The question for NbP (I4_1md) is at which pressure its lattice parameter c reaches 11.395 Å, within 0.008 Å. I am answering it with MACE-MPA-0 calculations in MACE. For this question I am limited to the settings 0, 2.5, 5 and 7.5 GPa, and I cannot place runs between them.

My first calculation was at 0 GPa. The result is 11.449 Å. The value so far was too high. Since pressure usually shortens the lattice parameters, I moved to 2.5 GPa, on the side this points to, and obtained 11.390 Å. This is within the tolerance, so I stopped the search after two runs.